For SiGeSn2 (P-4m2), the pressure is sought that brings the volume per atom to 25.86 Å³, within 0.10 Å³, using GFN1-xTB calculations in tblite. Only the settings 0, 1.5, 3, 4.5 and 6 GPa can be computed.

At 0 GPa, the first run yields 27.93 Å³. So far the result is too high. Because pressure lowers the volume per atom, the search moves to 3 GPa. The result there is 26.79 Å³.

A straight line through the last two runs reaches the target at about 5.4 GPa. The nearest available setting, 6 GPa, gives 25.86 Å³. This matches the target within the tolerance. The search ends here, after three runs.